A target minimum direct gap among crystals that contain sulfur

The question is which of 8 crystals that contain sulfur reaches a minimum direct gap of 2.70 eV, to within 0.10 eV. Each candidate is calculated in turn using LAK in VASP 6.6.1. The crystal structures had been relaxed with r2SCAN before these calculations.

The following table gives the known mean atomic mass of each candidate.

| candidate | mean atomic mass (u) |
|---|---|
| MgHg3S4 (Pm) | 94 |
| PdS (P4_2/m) | 69 |
| In2TeS (Fmmm) | 97 |
| GaS (Pnnm) | 51 |
| MgZn4S5 (R3m) | 45 |
| Ba2CdS3 (Pnma) | 81 |
| ZnSn4S5 (I4/mmm) | 70 |
| In2Se2S (Cm) | 84 |

For crystals that contain sulfur, earlier results show that a higher mean atomic mass mostly goes with a smaller minimum direct gap, and the choice of candidates followed this trend. The first candidate is MgHg3S4, and its minimum direct gap comes out as 0.85 eV. Too low, so a crystal with a lower mean atomic mass is tried: PdS, at 69 u, which gives 0.38 eV. The result of PdS goes against the rule of thumb and lies further from the target, so the mean atomic mass does not explain everything. The search continues. Since the value is too low, the next candidate is MgZn4S5, with a lower mean atomic mass of 45 u. Its result is 3.31 eV. The last two results give a linear estimate of about 50 u for the mean atomic mass. Among the candidates left, GaS is closest with 51 u, and its result is 2.65 eV. This is within the tolerance, and the search ended after four runs with this crystal.